The aim is to find the pressure at which CdPbO2 (P4mm) has a band gap of 2.68 eV, to within 0.05 eV. Calculations use GLLB-SC in GPAW 26.7.0. All structures had first been relaxed using rev-vdW-DF2. The choice of setting is limited to 0, 1.5, 3, 4.5 and 6 GPa.

A first calculation at 0 GPa yields 2.94 eV. The first run was at an end of the available range, and the result came out too high. This leaves settings on one side only. The next choice is 3 GPa, which gives 2.52 eV. A straight line through the last two runs reaches the target at about 1.9 GPa. The nearest available setting is 1.5 GPa. It gives 2.78 eV. The target of 2.68 eV lies between the results for 1.5 GPa and 3 GPa, which are neighbouring settings. Neither result is within the tolerance. The closest is 1.5 GPa, with 2.78 eV. A straight line between the two results reaches the target at about 2.1 GPa.